MoP2 (Cmc2_1): finding the strain along [100] under uniaxial stress that gives a chosen volume per atom

Using HSE06 in the unnamed code, I searched for the strain along [100] under uniaxial stress that brings the volume per atom of MoP2 (Cmc2_1) to 14.31 Å³, within 0.01 Å³. The available settings are -1.5, -1, -0.5 and 0 %. No runs are possible between or beyond these values.

My first run was at 0 %. It gave 14.39 Å³. At this point the result was too high. It is known that stretching a crystal usually gives it more volume, and that told me which side to search on. The next setting was -0.5 %, with a result of 14.35 Å³. Drawing a straight line through the last two results, I expected the target near -1.00 %. The closest setting I could use was -1 %, which gave 14.31 Å³. Since this lies within the tolerance, no further runs were needed. The search took three runs in total.